Locating the biaxial strain in the (100) plane at which SiGeO4 (Cmmm) attains a prescribed minimum optical phonon frequency

This section follows a search for the biaxial strain in the (100) plane that gives SiGeO4 (Cmmm) a minimum optical phonon frequency of 179.9 cm⁻¹, within 0.5 cm⁻¹, the minimum optical phonon frequency being calculated with PBE in VASP. Only the settings -1, -0.5, 0, +0.5 and +1 % are open to calculation, which means that the value in question has to be located within this fixed set.

A first calculation at 0 % yields 184.9 cm⁻¹. The result exceeds the target. With only one run it is not yet known which way the setting should change, so a second run follows at -1 %, and it yields 179.8 cm⁻¹.

The value is within the tolerance, so the search stops at this point. The setting that gives exactly 179.9 cm⁻¹ lies, by interpolation between the runs, at about -0.980 %.